Goal: a volume per atom of 31.093 Å³ for Mn2Cd2Te3Se (Cm), within 0.040 Å³, by adjusting the biaxial strain in the (001) plane. Calculations: PBEsol, GPAW. Runs are possible at 0, +1.5, +3 and +4.5 % and at no other settings.

The first run, at 0 %, gives 30.520 Å³. The result so far is too low. Since stretching a crystal usually gives it more volume, I moved to +1.5 %, which gives 30.822 Å³.

Drawing a straight line through the last two results puts the target near +2.8 %. So next is +3 %, giving 31.090 Å³. That is close enough to 31.093 Å³, so I ended the search here.